Among 9 crystals of space group P3m1, I want the one whose minimum direct gap comes to 0.781 eV within 0.020 eV. The minimum direct gap is calculated with r2SCAN+D4 in VASP, candidate by candidate. The geometries come from an earlier relaxation with r2SCAN+D3(BJ).

For all candidates the mean atomic mass is known beforehand, as listed here:

```
candidate,mean atomic mass (u)
GaIn3Te2Se2,103
Ga4TeSe3,80
Ga2TeSe,87
In4Se3S,91
Ga4In4Se7S,83
Al4Se3S,47
GaInSe2,86
Ga5In3Se6S2,77
Ga4Tl4Se7S,105
```

For crystals of space group P3m1, earlier results suggest that the minimum direct gap is mostly smaller where the mean atomic mass is higher. I pick candidates on that basis.

The first crystal I calculate is Ga4In4Se7S, with a minimum direct gap of 0.960 eV.

Above target, so I go to Ga2TeSe, with a higher mean atomic mass of 87 u, and get 0.773 eV.

That is the one. I stop here.